In this exercise, the strain along [100] under uniaxial stress is varied until the mean nearest-neighbour distance of W2Mo (Fmmm) lies within 0.0010 Å of 2.7548 Å. The mean nearest-neighbour distance is calculated with PET-OMat-S in UPET 0.3.1. For this exercise, the available settings are limited to -3, -1.5, 0, +1.5 and +3 %.

We start at 0 % and obtain 2.7483 Å.

So far the result is too low, and it is known that stretching a crystal usually moves its atoms apart. The search therefore continues with +3 % and obtains 2.7627 Å.

Drawing a straight line through the last two results gives an estimate of about +1.4 %. We run at +1.5 %, the nearest available setting, and get 2.7553 Å.

This result lies within the tolerance, and the search ends here.